We want the biaxial strain in the (111) plane at which ZnSe (zinc blende) has a band gap of 1.168 eV, within 0.003 eV. To find it, runs are made with PBE in VASP. Runs are possible at -2, -1, 0, +1 and +2 % and at no other settings.

A first calculation at +2 % yields 0.933 eV. With the first run already at an end of the range and its value too low, there was just one direction left to go. Moving that way to +1 % gave 1.032 eV. A linear estimate from the last two runs puts the target at roughly −0.4 %. We therefore run at 0 %, the closest available setting, and obtain 1.141 eV. The last step went the right way but not far enough, so the next run is at −1 %, further on. It gives 1.162 eV. The direction was right, but the step fell short, so we continue to −2 %. The result is 1.170 eV. That is close enough to the target to count, and the search ends here.